# Finding among crystals that contain tellurium a crystal with a given elastic constant C11

To find which of 12 crystals that contain tellurium reaches an elastic constant C11 of 62 GPa within 3 GPa, the candidates are calculated in turn with rVV10 in the unnamed code. The following table gives the volume per atom of the candidates, as obtained in earlier calculations.

| candidate | volume per atom (Å³) |
|---|---|
| TaWTe4 (P-3m1) | 27.45 |
| AlSnTe3 (P-31m) | 33.29 |
| WTeSe (P6_3mc) | 23.84 |
| Zr2Te3Se (P-3m1) | 30.19 |
| NbTeSe (P-3m1) | 25.38 |
| In2GeBi2Te7 (P-3m1) | 33.36 |
| ScGe2SbTe5 (P3m1) | 30.52 |
| Mo4Te3Se3S2 (P3m1) | 22.39 |
| Mo4Te7Se (P3m1) | 25.87 |
| PdTe2 (Pa-3) | 25.86 |
| Bi5PTe3Se3 (P3m1) | 31.79 |
| Sb2Te2Se (R-3m) | 32.24 |

The choice of candidates is guided by earlier results for crystals that contain tellurium: there, a larger volume per atom mostly comes with a lower elastic constant C11.

1. For the first candidate, ScGe2SbTe5, the calculation gives 77 GPa.
2. To bring the value down, the next candidate should have a larger volume per atom. The choice is Sb2Te2Se, at 32.24 Å³, which gives 77 GPa.
3. Since the value is too high, a candidate with a larger volume per atom is chosen next. This is In2GeBi2Te7, whose volume per atom is 33.36 Å³, and its result is 62 GPa.

That meets the target of 62 GPa within the tolerance, and the search stops after three runs.